Suppose we need the mean nearest-neighbour distance of Sn2PClO4 (Ama2) to be 1.894 Å, within 0.001 Å. Calculations with PET-OMAD-S in UPET tell us which biaxial strain in the (001) plane achieves this. Calculations are available only at the following settings: -1.6, -0.8, 0, +0.8 and +1.6 %.

A first calculation at 0 % yields 1.890 Å. The value so far is too low. Since stretching a crystal usually moves its atoms apart, the next setting to try is +1.6 %, which gives 1.894 Å. This is close enough to 1.894 Å to end the search, which took two runs in total.